To find out at which shear strain between [11-20] and [0001] the minimum direct gap of ScGaN2 (P3m1) equals 2.405 eV within 0.005 eV, a series of PBEsol runs was made in VASP. Runs exist for 0, +1.8, +3.6 and +5.4 % and for no other settings.

Starting at 0 %, we get 2.420 eV. An extreme setting was tried first. The value there is too high. Only one direction is left open. Setting +3.6 % is run next. It yields 2.373 eV. From the last two runs, a linear estimate gives roughly +1.1 %. The next run is at +1.8 %, the nearest available, and gives 2.406 eV. Done: +1.8 % gives 2.406 eV, which meets the target of 2.405 eV. In all, the search needed three runs.